# Biaxial strain in the (010) plane as a control on the volume per atom of Hf3NbN4 (C2/m)

This search targets a volume per atom of 11.408 Å³, within 0.040 Å³, for Hf3NbN4 (C2/m). The variable is the biaxial strain in the (010) plane, and PBE calculations in SIESTA supply each value. Only the settings -2.4, -1.2, 0, +1.2 and +2.4 % enter the calculations, so the answer must come from among them.

A first run at 0 % returns 11.593 Å³. The search now has a value that is too high. Because stretching a crystal usually gives it more volume, it turns to −2.4 %, and this run produces 11.242 Å³. Drawing a straight line through the two latest results puts the target near −1.3 %. At −1.2 %, the closest setting on offer, the result is 11.412 Å³. This meets the target of 11.408 Å³ within the tolerance, so no further runs are needed.